The question is which of 10 point defects in crystals that contain carbon has a defect formation energy of 5.751 eV, within 0.200 eV. Candidates were calculated one after another with PBEsol using the unnamed plane-wave code. The following table gives the outward shift of the neighbours of the candidates, taken from earlier calculations.

\begin{tabular}{lrrr}
\hline
candidate & crystal structure & defect & mean outward shift of neighbours (Å) \\
\hline
TiMo2SiC4 & P3m1 & Mo vacancy (site 3 of 4), cell of 47 atoms & 0.218 \\
Ti4HgPbC2 & P-6m2 & Hg-on-Pb antisite, cell of 32 atoms & -0.010 \\
NbWSi2C4 & P3m1 & Si vacancy (site 1 of 2), cell of 31 atoms & 0.190 \\
Zr8C3N5 & Cm & N vacancy (site 5 of 5), cell of 31 atoms & 0.073 \\
Ti4Al2WC3 & R3m & W-on-Al antisite (next to 6 Al and 6 Ti), cell of 40 atoms & -0.014 \\
Nb5CN4 & I4/m & Nb vacancy (next to 1 C and 5 N), cell of 29 atoms & -0.012 \\
NbVC2 & R-3m & V vacancy, cell of 27 atoms & 0.044 \\
HfTaNbC3 & Imm2 & Nb vacancy, cell of 29 atoms & 0.076 \\
NbW2CN2 & C2 & W-on-Nb antisite, cell of 24 atoms & -0.021 \\
Ti2VCN2 & P3m1 & Ti vacancy (next to 6 N), cell of 23 atoms & 0.053 \\
\hline
\end{tabular}

Among point defects in crystals that contain carbon, a larger outward shift of the neighbours has been found in earlier results to go mostly with a higher defect formation energy, and the choice of candidates was guided accordingly.

A value of 3.295 eV was obtained for the first candidate, the N vacancy in Zr8C3N5. Too low a result led to the choice of a crystal with a larger outward shift of the neighbours, namely the Si vacancy in NbWSi2C4 (0.190 Å), which yielded 6.192 eV. Too high a result led to the choice of a crystal with a smaller outward shift of the neighbours, namely the Nb vacancy in HfTaNbC3 (0.076 Å), which yielded 5.733 eV. Since the result corresponds to the target of 5.751 eV, this crystal was taken as the one sought.